# Setting strain along the line at right angles to a shortest lattice vector under uniaxial stress to obtain a target density of states near the Fermi level for TiVO4 (single layer)

For TiVO4 (single layer), the strain along the line at right angles to a shortest lattice vector under uniaxial stress was sought at which the density of states near the Fermi level equalled 0.541 states/eV per atom to within 0.004 states/eV per atom. The runs used PBEsol in VASP. Calculations could be carried out only at -1.5, -0.75, 0, +0.75 and +1.5 %.

The search began at 0 %, which gave 0.562 states/eV per atom. The value was above the target. Since one run gave no direction, a second run followed at −1.5 %, giving 0.609 states/eV per atom. A linear estimate from the last two runs put the target at about +0.67 %, so the next run was made at the nearest available setting, +0.75 %. It gave 0.544 states/eV per atom. The target was reached at +0.75 %, with 0.544 states/eV per atom, after three runs.